For MnCr2S4 (C2/m), the task is to tune the strain along [010] under uniaxial stress until the maximum atomic spin moment is 3.49 μB, within 0.01 μB. Each setting is calculated with PBEsol in Quantum ESPRESSO 7.5. The available settings are -1.2, 0, +1.2 and +2.4 %, and any answer must come from this list.

Our first calculation was done at 0 %. It gives 3.58 μB.

This is too high. A single run says nothing about which way the value moves, so we tried +2.4 % as well and got 3.64 μB.

The value moved the wrong way, so the next setting is -1.2 %, on the other side, with a result of 3.49 μB.

That result falls inside the tolerance, and the search ends after three runs.